Calculations with revPBE in Quantum ESPRESSO 7.5 are used to search 10 crystals that contain boron for a density of states near the Fermi level of 1.022 states/eV per atom, within 0.040 states/eV per atom. One candidate is calculated at a time. The calculations were performed on structures that had been relaxed beforehand with PBE. Each candidate is listed below together with its known mean atomic mass.

| candidate | mean atomic mass (u) |
|---|---|
| NbBC2 (R3m) | 32 |
| Hf4W2BN (P-3m1) | 138 |
| Ta6Si2B (P-62m) | 128 |
| Ti6Si2B (P-62m) | 39 |
| Ni6Si2B (P-62m) | 47 |
| VBC2 (R3m) | 21 |
| Ti3AlB (Pm-3m) | 36 |
| AlFe2B2 (Cmmm) | 32 |
| Hf4Mo2BN (P-3m1) | 116 |
| FeCoMo4B4 (P4/m) | 54 |

Previous results for crystals that contain boron suggest that a higher mean atomic mass is mostly accompanied by a higher density of states near the Fermi level. The next candidate is chosen on this basis.

The first candidate is FeCoMo4B4, whose density of states near the Fermi level comes out as 0.556 states/eV per atom. Since the result falls short of the target, the next candidate should have a higher mean atomic mass. This is Hf4Mo2BN (116 u), which gives 0.933 states/eV per atom. From a straight line through the previous two results, the target should lie at a mean atomic mass of about 131 u. The nearest remaining crystal, Ta6Si2B at 128 u, gives 1.002 states/eV per atom. The crystal sought has thus been found after three runs.